**Target maximum gap near the Fermi level within point defects in crystals that contain oxygen**

Calculations with PBEsol in Quantum ESPRESSO, one candidate at a time, look for a maximum gap near the Fermi level of 0.723 eV within 0.100 eV among 8 point defects in crystals that contain oxygen.

Earlier calculations give the distance to the site's neighbours of each candidate:

```
candidate  crystal structure                                                               defect  mean distance to neighbours (Å)
LaAlO3                  R-3c                                           Sr-doped, cell of 40 atoms                           2.7128
TaAlO4                  Cmmm                                           Ti-doped, cell of 24 atoms                           1.9554
HfGeO4                  Cmmm  Ga-doped, −0.8% biaxial strain in the (010) plane, cell of 24 atoms                           1.9938
GeO2                I4_1/amd                                            N-doped, cell of 30 atoms                           1.9247
Li2TaNbO6                 R3                                           Mg-doped, cell of 40 atoms                           2.1119
YAlO3                    R32                                                              8.33% N                           2.0946
ZnO                     Imm2                       25% N, −4.5% biaxial strain in the (110) plane                           1.9080
ZrO2                P4_2/nmc                                            Y-doped, cell of 24 atoms                           2.2646
```

Earlier results for point defects in crystals that contain oxygen show that a larger distance to the site's neighbours mostly goes with a larger maximum gap near the Fermi level. This guides the choice of candidates. YAlO3 with 8.33% N first. Its maximum gap near the Fermi level comes out as 2.842 eV. Above the target, so a smaller distance to the site's neighbours is tried next. ZnO with 25% N, at 1.9080 Å, gives 0.782 eV. Match found after two runs: this crystal meets 0.723 eV within tolerance.